Among 9 crystals of space group P-31m that contain nitrogen, one is to be found whose density of states near the Fermi level equals 0.758 states/eV per atom within a tolerance of 0.010 states/eV per atom. The candidates are calculated one after another, with r2SCAN in the unnamed code.

The mean atomic mass of each candidate is already known and is listed below.

```
candidate  mean atomic mass (u)
Nb2N                       66.6
Ta6CN2                    125.1
Nb6CN2                     66.4
Mn2N                       41.3
V6CN2                      38.4
Ti2N                       36.6
Ta2N                      125.3
Ti6NO2                     37.0
W2N                       127.2
```

Earlier results for crystals of space group P-31m that contain nitrogen show a tendency for a higher mean atomic mass to go with a lower density of states near the Fermi level, and this tendency guides the search.

For Ti6NO2, taken first, the density of states near the Fermi level comes out as 0.634 states/eV per atom. As the result is too low, Ti2N is taken next, its mean atomic mass of 36.6 u being lower. The calculation gives 0.758 states/eV per atom. This crystal is therefore the one sought, and the search is ended.